It is to be determined at which biaxial strain in the (0001) plane the mean nearest-neighbour distance of Hf2Ta3V2C7 (R3m) reaches 2.1723 Å, within 0.0020 Å. This is answered by calculations with PBEsol in VASP. The available settings are limited to -1.2, 0, +1.2 and +2.4 %, and no runs are possible at other values.

The initial setting is 0 %, for which the calculation gives 2.1824 Å. The next setting is -1.2 %, since the value so far is too high and stretching a crystal usually moves its atoms apart. The run with -1.2 % returns 2.1710 Å. This result is accepted as within the tolerance, and the search is concluded.